The effective hole mass of 12 crystals of space group P3m1 is calculated one candidate at a time, with PBEsol in Quantum ESPRESSO, until one reaches 0.272 mₑ within 0.030 mₑ.

For each candidate, the minimum direct gap from earlier calculations is:

| candidate | minimum direct gap (eV) |
|---|---|
| Mg4TeSe3 | 1.59 |
| Ga3In3AsP5 | 0.57 |
| AlBPN | 1.25 |
| MgBeCdS3 | 2.05 |
| CaMg2BiP | 0.61 |
| Al2Ga6AsP7 | 1.22 |
| Zn2HgS3 | 0.62 |
| ScAl4GaN6 | 3.05 |
| LaYTe3 | 0.93 |
| Sc3Al2GaN6 | 2.59 |
| Zn2Be2Te2SeS | 0.98 |
| Al2InB3N6 | 0.76 |

The choice is guided by earlier results for crystals of space group P3m1: a larger minimum direct gap usually comes with a larger effective hole mass.

For LaYTe3, the first candidate, the effective hole mass is 0.213 mₑ. The value lies below the target, so Zn2Be2Te2SeS is chosen for its larger minimum direct gap, 0.98 eV. It yields 0.293 mₑ. This is within the tolerance, and the search stops at this crystal after two runs.